### Search among crystals that contain selenium for a target minimum direct gap

To find which of 11 crystals that contain selenium reaches a minimum direct gap of 0.4 eV within 0.1 eV, the minimum direct gap is calculated for one candidate after another with PW91 in PySCF 2.15.1. All calculations start from structures previously relaxed with PBE.

For all candidates, the mean atomic mass is known beforehand:

| candidate | structure | mean atomic mass (u) |
|---|---|---|
| BaLi2SnSe4 | I-42m | 73 |
| Cd3TeSeS | Imm2 | 96 |
| ZnSe | wurtzite | 72 |
| SnSe2 | I-42d | 92 |
| GeSeS | Cc | 61 |
| Sr3CaSe4 | Cmmm | 77 |
| Pb6Te3Se2S | C2/m | 151 |
| MgSe | rock salt | 52 |
| Pb4SeS3 | R-3m | 125 |
| HgSe | P3_221 | 140 |
| BaPSe3 | P2_1/c | 81 |

In earlier results for crystals that contain selenium, the minimum direct gap is mostly smaller when the mean atomic mass is higher. This is used to choose the next candidate.

First calculated: ZnSe, at 1.2 eV. The result exceeds the target. Next is a crystal with a higher mean atomic mass, Cd3TeSeS (96 u), which gives 0.4 eV. This is the crystal that was looked for, after two runs.